## Finding the pressure that gives CoRuSi4 (R-3m) the required volume per atom

To find the pressure that gives CoRuSi4 (R-3m) a volume per atom of 13.541 Å³ (within 0.050 Å³), we ran a series of PBE calculations in CP2K 2026.2. For this question, the choice is limited to 0, 2, 4 and 8 GPa, since those are the only settings at which runs are possible.

The first run, at 8 GPa, gives 13.413 Å³. The current value is too low, and pressure lowers the volume per atom. This points to 2 GPa as the next setting. The run gives 13.834 Å³. Since the results at 2 GPa and 8 GPa bracket the target, we try 4 GPa, which lies between them. The result is 13.686 Å³. No setting meets the tolerance. The target of 13.541 Å³ lies between the results for 4 GPa and 8 GPa, which are neighbours among the available settings, but neither is close enough. The closest is 8 GPa, at 13.413 Å³. A straight line between the two results reaches the target at about 6.1 GPa.

Below is the complete list of runs, kept in the order in which they were done.

| pressure (GPa) | volume per atom (Å³) |
|---|---|
| 8 | 13.413 |
| 2 | 13.834 |
| 4 | 13.686 |